Finding a crystal with a target elastic constant C12 among crystals of space group P4/mmm

We look for a crystal among 10 crystals of space group P4/mmm with an elastic constant C12 of 35.94 GPa, to within 7.00 GPa. Each candidate is calculated separately, using PET-MAD-S 1.6 in UPET.

Earlier calculations have already provided the mean nearest-neighbour distance of these candidates. They are listed here.

```
candidate,mean nearest-neighbour distance (Å)
NbCu2Pt,2.69
Cs2LiLaCl6,2.88
MgZr2Ti,3.05
Ti3Ru2W,2.68
Ba3ZnP2S,2.73
VGaPb2O6,2.05
V2PC,2.25
ZrTaCN,2.26
MgAl,2.96
Ta2Al5Cu,2.70
```

For crystals of space group P4/mmm, earlier results suggest that the elastic constant C12 is mostly lower when the mean nearest-neighbour distance is larger. The choice of candidates follows this trend.

For the first candidate, Cs2LiLaCl6, the calculation gives 10.43 GPa.

The result is below the target. We move to a crystal with a smaller mean nearest-neighbour distance, Ba3ZnP2S at 2.73 Å, and obtain 33.53 GPa.

That settles it after two runs: this crystal is the one we were looking for.